**Locating a specified effective electron mass among crystals that contain nitrogen**

Among 11 crystals that contain nitrogen, the search looks for one with an effective electron mass of 0.20 mₑ, within 0.01 mₑ. Each candidate is calculated separately with HSE06 in VASP.

For each candidate, the band gap is already known from earlier calculations:

```
candidate	structure	band gap (eV)
Al2InSi3C3N3	P31m	4.096
SiSn5N8	Pm	1.892
MgGeN2	I-42d	4.054
Si5SnN8	Pm	4.646
In6AsN5	P31m	0.434
AlHgNO	Pmma	3.237
GaN	wurtzite	3.247
YGaN2	R-3m	2.588
HfGeN2O	Cc	4.841
AlN	wurtzite	5.637
ZnAlNO	Pmc2_1	3.428
```

Among crystals that contain nitrogen, a larger band gap mostly goes with a larger effective electron mass, according to earlier results. This guides the choice of candidates.

1. The search starts with MgGeN2, which gives 0.25 mₑ.
2. The result lies above the target. Next is ZnAlNO, whose band gap of 3.428 eV is smaller, and the calculation gives 0.28 mₑ.
3. Against expectation, ZnAlNO moves the result away from the target. Since band gap does not account for everything, the search proceeds. Since the value is above the target, a crystal with a smaller band gap is chosen next. This is YGaN2, at 2.588 eV, and it gives 0.40 mₑ.
4. The result for YGaN2 moved away from the target, against the rule of thumb, so band gap is not all that counts. The search continues. To lower the result, the search moves to a smaller band gap, choosing In6AsN5 (0.434 eV). Its result is 0.05 mₑ.
5. Drawing a straight line through the last two results places the target near a band gap of 1.357 eV. Next is SiSn5N8 (1.892 eV), which gives 0.20 mₑ.

That is within the tolerance, which ends the search with this crystal.